### Thickness of a film with (110) faces as a means of setting the ionisation energy of ScN (rock salt)

The aim is to identify the thickness of a film with (110) faces for which ScN (rock salt) exhibits an ionisation energy of 3.41 eV within 0.01 eV. The calculations employ PBE as implemented in Quantum ESPRESSO 7.5. Runs could be performed exclusively at 6.4, 9.6, 12.8 and 16 Å, and no intermediate settings were considered.

A first calculation is made at 12.8 Å, giving 3.34 eV.

The value lies below the target. To establish the direction of change, a second run at 16 Å is made, giving 3.32 eV.

Reversing direction after the unfavourable step, we perform a run at 9.6 Å, which gives 3.41 eV.

This value lies within the tolerance, and the search therefore ends after three runs.